# Finding the biaxial strain in the (0001) plane at which CuAu3Sn4 (P-3m1) reaches a target density

The goal is a density of 10.058 g/cm³ for CuAu3Sn4 (P-3m1), within 0.030 g/cm³, by adjusting the biaxial strain in the (0001) plane. The runs below were done with PBE in VASP. Of all the settings one might want, only -2, -1, 0, +1 and +2 % can actually be computed.

A first run at 0 % comes out at 10.357 g/cm³.

The value so far is too high. Since stretching a crystal usually lowers its density, the next setting to try is +1 %, which gives 10.216 g/cm³.

Fitting a straight line to the last two runs gives roughly +2.1 %. Taking the nearest available setting, +2 %, the result is 10.073 g/cm³.

That counts as a match for the target, and the search is finished after three runs.

Here are all the runs described above, in the order they were made:

| strain (%) | density (g/cm³) |
|---|---|
| 0 | 10.357 |
| 1 | 10.216 |
| 2 | 10.073 |